**A target maximum zone-centre vibration frequency for AlB3N4 (Amm2) and the share of B replaced by Ga that yields it**

This search concerns AlB3N4 (Amm2). We want its maximum zone-centre vibration frequency to come to 1080.0 cm⁻¹, within 20.0 cm⁻¹, by choosing the share of B replaced by Ga. Each setting is calculated with PBEsol in VASP. The runs are limited to 0, 33.3, 66.7 and 100 %.

We begin with 66.7 %. This gives 826.6 cm⁻¹. The value falls short of the target. A second run is needed to see the trend. At 33.3 % we get 939.8 cm⁻¹. The result moved toward the target and stopped short. The next setting is 0 %, further on. It yields 1070.2 cm⁻¹. The tolerance is met. The search took three runs in total.